Here is the search for a mean nearest-neighbour distance of 2.4251 Å, within 0.0400 Å, among 12 crystals of two elements. The mean nearest-neighbour distance was calculated for one candidate at a time, with SevenNet-0 in SevenNet. For guidance, the table below gives the known mean atomic mass of each candidate.

```
candidate	structure	mean atomic mass (u)
AlP	zinc blende	28.98
MnS2	Pa-3	39.69
Fe3N	P6_322	45.39
Sr3As4	Fdd2	80.36
Ge3P4	Fd-3m	48.83
Si4Ge	R3m	36.99
FeGe	P2_13	64.24
AlF3	ReO3 type	20.99
CoW	WC type	121.39
GeO2	Pna2_1	34.88
PdRu	CsCl type	103.75
GdS	rock salt	94.66
```

Earlier results for crystals of two elements show that those with a higher mean atomic mass mostly have a larger mean nearest-neighbour distance, and I used that to guide the choice. For GeO2, the first candidate, the mean nearest-neighbour distance came out as 1.7622 Å. That is too low, so the next candidate had a higher mean atomic mass: GdS, at 94.66 u. It gave 2.8020 Å. Fitting a straight line to the last two results gives a mean atomic mass of 72.99 u or so for the target. Among the rest, Sr3As4 is closest at 80.36 u, and its value came to 2.7836 Å. Too high, so I moved to a crystal with a lower mean atomic mass, namely Ge3P4 (48.83 u), which gave 2.4140 Å. So this is the crystal in question, and the search ended after four runs.